Task: search 11 crystals of four elements for a minimum direct gap of 1.0 eV within 0.1 eV, running LDA in GPAW for one candidate at a time. Structures: relaxed with r2SCAN before the calculations reported here. Known beforehand is the mean atomic mass of every candidate:

```
candidate,mean atomic mass (u)
SrAgSCl (P4/nmm),66
Sc4ZnCdO8 (F-43m),35
MgCdHgTe3 (P3m1),120
ZnCd3Se2S2 (Cm),78
BaCdAsF (P4/nmm),86
Si6Ge3Sn3N16 (P1),35
NaHf2BiO6 (Fm-3m),68
YSc4GaN6 (Cm),35
Zn5Hg3SeS7 (P3m1),77
YScIn4N6 (Cm),56
La2YScO6 (P-3m1),51
```

Earlier results for crystals of four elements show that a higher mean atomic mass mostly goes with a smaller minimum direct gap. This guides the choice.

Candidate 1 is Sc4ZnCdO8, which gives 2.9 eV.

Too high, so the next pick has a higher mean atomic mass: BaCdAsF, 86 u, giving 0.8 eV.

A linear estimate places the target at about 81 u in mean atomic mass. Of the remaining crystals, ZnCd3Se2S2 (78 u) is nearest. Result: 0.6 eV.

The result for ZnCd3Se2S2 moved away from the target, against the rule of thumb, so mean atomic mass is not all that counts. The search goes on. Since the value is too low, NaHf2BiO6 follows, its mean atomic mass being lower at 68 u. It yields 1.0 eV.

This is the crystal sought, found after four runs.